We ask at which biaxial strain in the (100) plane the band gap of Sn3Se4S2 (C2/m) reaches 0.444 eV, within 0.005 eV. LDA calculations in FLEUR answer this. Structural relaxation was done separately, with PBE+D3(BJ). Calculations are available only at 0, +0.5, +1 and +1.5 %.

At 0 %, the result is 0.480 eV. The search began at an end of the available settings. That result exceeds the target. The next candidate is +0.5 %, on the only side left. It yields 0.442 eV. The tolerance is met, and the search ends here.